To find the strain along [0001] under uniaxial stress at which FeRuBi2O6 (R3) has a transverse strain of -0.17 % (within 0.04 %), calculations were run with MACE-MPA-0 using MACE. The settings covered by the runs are -1.6, -0.8, +0.8 and +1.6 %. No other settings can be checked with this data.

The first setting tried is -1.6 %, and the result is 0.40 %. So far the value is too high. It is known that a crystal that is stretched in one direction usually shrinks across it. This points to -0.8 % as the next setting, and the run there gives 0.21 %. Drawing a straight line through the last two results puts the target near +0.80 %. The closest setting that can be used is +0.8 %, and it gives -0.19 %. The result is within the tolerance, so the search stops here.